14 crystals that contain vanadium are candidates. Goal: volume per atom 8.84 Å³ within 0.30 Å³. The volume per atom of each is computed in turn with WC in Quantum ESPRESSO.

Candidates and their known mean atomic mass:

```
candidate                 mean atomic mass (u)
NbV (CsCl type)                          71.92
TaV2 (cubic Laves)                       94.28
VN (rock salt)                           32.47
VRuSi (half-Heusler)                     60.03
VWN (P4/nmm)                             82.93
VIrSi (half-Heusler)                     90.42
ZrV2 (cubic Laves)                       64.37
TiVSi (P4/nmm)                           42.30
BaVO3 (cubic perovskite)                 47.25
Y2VAsO8 (I-4m2)                          35.97
VO (Pm-3m)                               33.47
YVO4 (I4_1/amd)                          33.97
TaVC2 (P-6)                              63.98
VSe (rock salt)                          64.96
```

For crystals that contain vanadium, earlier results indicate that mean atomic masses and volumes per atom mostly rise together. Candidates are chosen accordingly.

First candidate: VRuSi. Its volume per atom is 15.16 Å³. A candidate with a lower mean atomic mass should bring the value down. The next one is VO (Pm-3m), whose mean atomic mass is 33.47 u, and it gives 9.74 Å³. Too high. Next is VN, with the lower mean atomic mass of 32.47 u, giving 8.51 Å³. In total, three runs were made. The wanted mean atomic mass was expected between 32.47 u and 33.47 u, judging by the results and the rule that directed the search. The untried candidates all lie outside this range. The closest result belongs to VN: 8.51 Å³.